This memo records a search for the share of Cr replaced by V at which CrClO (single layer) reaches an in-plane Young's modulus of 71.37 N/m, give or take 0.90 N/m. All runs use SevenNet-0 in SevenNet 0.13.0. Runs are available only at 0, 25, 50 and 100 %.

Starting point: 0 %, with a result of 87.70 N/m. The first run was at the end of the setting range, and its value was too high. With only one direction left, I moved to 50 %, which gave 69.04 N/m.

The target lies between the results at 0 % and 50 %, so I ran 25 % next. It gives 71.35 N/m. This value is acceptable, and I stopped the search.